Which of 8 crystals of space group Immm that contain fluorine has a lattice parameter b of 6.774 Å, within 0.020 Å? The lattice parameter b is calculated for one candidate at a time with MACE-MPA-0 in MACE.

Below, the candidates are listed together with their mean atomic mass, which is known beforehand.

```
candidate,mean atomic mass (u)
CrAlF5,24.85
CrGaF5,30.96
CrInF5,37.40
AlFeF5,25.40
AlNiF5,25.81
MgCd3F8,42.79
AlCoF5,25.84
MnAlF5,25.27
```

Earlier results for crystals of space group Immm that contain fluorine show that those with a higher mean atomic mass mostly have a larger lattice parameter b. This rule guides the choice of the next candidate.

First, AlCoF5 is calculated. The result is a lattice parameter b of 6.260 Å. Too low. Following the rule of thumb, we pick CrInF5, with a higher mean atomic mass of 37.40 u. The result is 6.689 Å. To raise the result, we choose a higher mean atomic mass. The candidate MgCd3F8 (42.79 u) gives 7.199 Å. No crystal was found. To see why the search stops, compare two facts. First, the results so far and the search rule require a mean atomic mass between 37.40 u and 42.79 u. Second, none of the candidates not yet tried lies in that range. The result nearest to the range was 6.689 Å, for CrInF5.